### Strain along [100] under uniaxial stress required for a given volume per atom of AlGaAsN (Pmm2)

The aim is to find the strain along [100] under uniaxial stress at which the volume per atom of AlGaAsN (Pmm2) reaches 16.126 Å³, within 0.006 Å³. This is determined by calculations with r2SCAN in the unnamed code. No settings other than -0.75, 0, +0.75 and +1.5 % are accessible in the calculations.

Starting at 0 % gave 16.040 Å³. As the result is too low and stretching a crystal usually gives it more volume, the search was moved accordingly. With +0.75 %, 16.085 Å³ was obtained. From a straight line through the last two points, the target is expected at approximately +1.43 %, so the nearest available setting, +1.5 %, was used next, giving 16.126 Å³. This lies within the tolerance, and the search was completed.